Goal: a change in volume per atom of -0.650 %, within 0.070 %, among 13 tantalum-doped crystals that contain nitrogen. Candidates are calculated singly with PET-OMat-S in UPET. From earlier calculations, the candidates have the following distances to the site's neighbours:

```
candidate	crystal structure	defect	mean distance to neighbours (Å)
WMo3N4	P-3m1	Ta-doped, cell of 32 atoms	2.2326
Hf5VC2N4	Cm	Ta-doped, cell of 36 atoms	2.2406
Hf3C2N	Immm	Ta-doped, cell of 30 atoms	2.2741
WN	WC type	Ta-doped, cell of 36 atoms	2.2165
TiCrN2	R-3m	Ta-doped, cell of 28 atoms	2.1174
HfNb2CN2	P-3m1	Ta-doped, cell of 24 atoms	2.2320
ZrN	rock salt	Ta-doped, cell of 54 atoms	2.2498
NbMoN2	Pmm2	Ta-doped, cell of 32 atoms	2.2137
NbCrN	P4/nmm	Ta-doped, cell of 24 atoms	2.1760
GaN	wurtzite	Ta-doped, +0.75% biaxial strain in the (0001) plane, cell of 36 atoms	2.0073
HfTiN2	P4/mmm	Ta-doped, cell of 32 atoms	2.2009
Hf2TiNbN4	P2/m	Ta-doped, cell of 32 atoms	2.2039
Hf4CN3	Cmmm	Ta-doped, cell of 32 atoms	2.2692
```

Among tantalum-doped crystals that contain nitrogen, a larger distance to the site's neighbours mostly goes with a smaller change in volume per atom, as earlier results show. The search uses this to pick candidates.

Starting with Ta-doped NbMoN2, the change in volume per atom comes out as -0.056 %. The result is too high. With a larger distance to the site's neighbours of 2.2741 Å, Ta-doped Hf3C2N is next and gives -0.695 %. This is the crystal sought. It was found after two runs.